This exercise finds the strain along [100] under uniaxial stress giving La2I3Cl3 (Amm2) a transverse strain of -0.18 %, within 0.03 %. All runs are optB88-vdW calculations in CP2K. The calculations can be set up for the following settings and no others: -1.5, -0.75, +0.75 and +1.5 %.

The search begins at -0.75 %, with a result of 0.17 %. So far the result is too high. We know that a crystal that is stretched in one direction usually shrinks across it. This points to +1.5 % as the next setting, which gives -0.34 %. Fitting a straight line to the last two results puts the target near +0.79 %. The run at +0.75 %, the nearest setting, gives -0.17 %. The value is close enough to the target, so the search ends after three runs.